Calculations with PET-OMat-S in UPET 0.3.1 seek the biaxial strain in the (0001) plane at which the strain normal to the plane of Nd2SeO2 (P-3m1) equals -0.654 %, within 0.200 %. The possible settings are -2, -1, +1 and +2 %. Values between them were not calculated.

The search starts at -2 %. This gives 1.603 %. The last result was too high. In general, a crystal that is stretched in a plane usually gets thinner across it. This led to +1 % as the next setting, with a result of -0.779 %. This is close enough to the target. The search took two runs in all.